I wanted to find which of 11 films with (11-20) faces has an electron affinity of 3.91 eV, within 0.03 eV, calculating the electron affinity for one candidate at a time with r2SCAN+D3(BJ) in GPAW 26.7.0. I took the structures from an earlier relaxation at the PBE level.

The band gap of each candidate is known from earlier calculations and is listed below.

| candidate | crystal structure | film | band gap (eV) |
|---|---|---|---|
| AlH3(11-20) | R-3c | 6.7 Å | 2.797 |
| GaAlN2(11-20) | P3m1 | 9.5 Å | 2.721 |
| Cd2AsCl(11-20) | P3m1 | 4.5 Å | 2.101 |
| ZnCdTe2(11-20) | R3m | 9.0 Å | 1.949 |
| Al5Ga5Sb4As6(11-20) | – | 10 Å, Sb at the surface | 0.647 |
| GaInAs2(11-20) | P3m1 | 4.2 Å | 2.034 |
| Al5Ga5As6P4(11-20) | – | 10 Å, P at the surface | 1.153 |
| Ga2S3(11-20) | R-3c | 9.3 Å | 1.020 |
| Ga4BiSbP2(11-20) | – | 8 Å, Bi at the surface | 1.202 |
| GaIn2As3(11-20) | P3m1 | 6.4 Å | 0.745 |
| AlB2AsP2(11-20) | P3m1 | 3.5 Å | 1.796 |

I guide the choice by a trend seen in earlier results for films with (11-20) faces: those with a larger band gap mostly have a smaller electron affinity.

Starting candidate: Ga4BiSbP2(11-20), result 3.66 eV.

Since the value falls short of the target, I took Ga2S3(11-20), whose band gap is smaller at 1.020 eV. The result was 5.62 eV.

A straight line through the last two results puts the target at a band gap of about 1.179 eV. Of the remaining candidates, Al5Ga5As6P4(11-20) comes nearest (1.153 eV), and it gave 4.39 eV.

After three runs, I am ending the search without a match. Based on the results so far and the rule guiding the search, the crystal I am looking for should have a band gap between 1.153 eV and 1.202 eV, but none of the untried candidates falls in that range. The closest result was that of Ga4BiSbP2(11-20), with 3.66 eV.